The uniaxial stress of WMoSe2S2 (P3m1) was to be brought to -2.11 GPa, within 0.40 GPa, by choice of the strain along [11-20] under uniaxial stress. The runs used PET-OMat-S+D3(BJ) in UPET. Only the settings -2, -1, +1 and +2 % were available for the runs.

At +2 %, the first run gave 3.51 GPa.

With the value so far too high, the search moved to the side indicated by the physics, because more stretching needs more tensile stress. The run at -1 % gave -1.95 GPa. This was close enough to -2.11 GPa, and the search was closed after two runs.